The target is a volume per atom of 12.481 Å³ for HfTiSn2O6 (I4mm), with a tolerance of 0.050 Å³. Runs with PBEsol in SIESTA 5.4.2 are made at different values of the pressure until it is met. No settings other than 0, 4, 8 and 12 GPa can be run.

Starting at 0 GPa, the calculation returns 13.147 Å³. The value so far is too high. It is known that pressure lowers the volume per atom. The next run therefore uses 8 GPa, which gives 12.450 Å³. This meets the target of 12.481 Å³ within the tolerance. Two runs were needed in total.